The goal was to identify which of 10 crystals of space group P3_221 has a mean nearest-neighbour distance of 2.671 Å to within 0.040 Å. For this purpose, the mean nearest-neighbour distance was calculated with LDA in VASP, one candidate after another.

The table below gives the known mean atomic mass for every candidate.

| candidate | mean atomic mass (u) |
|---|---|
| HgTe | 164.1 |
| S | 32.1 |
| Te | 127.6 |
| CdSe | 95.7 |
| GeS2 | 45.6 |
| SiO2 | 20.0 |
| Se | 79.0 |
| GeO2 | 34.9 |
| SnO2 | 50.2 |
| GeSe2 | 76.9 |

For crystals of space group P3_221, a higher mean atomic mass has mostly been found alongside a larger mean nearest-neighbour distance in earlier results, which informed the order in which candidates were examined.

1. We began with GeO2, for which the calculation yields 1.741 Å.
2. This is below the target, so we turned to a crystal with a higher mean atomic mass, namely Te (127.6 u), which gives 2.910 Å.
3. A straight line through the last two results puts the target at a mean atomic mass of about 108.6 u. Of the candidates left, CdSe comes nearest, with 95.7 u. It gives 2.595 Å.

The search does not yield a crystal with the desired properties. On the basis of the results already in hand and the rule that directed the choice of candidates, such a crystal would have a mean atomic mass from 95.7 u to 127.6 u, but none of the untried candidates lies in this range. The nearest approach to it came from CdSe, with 2.595 Å.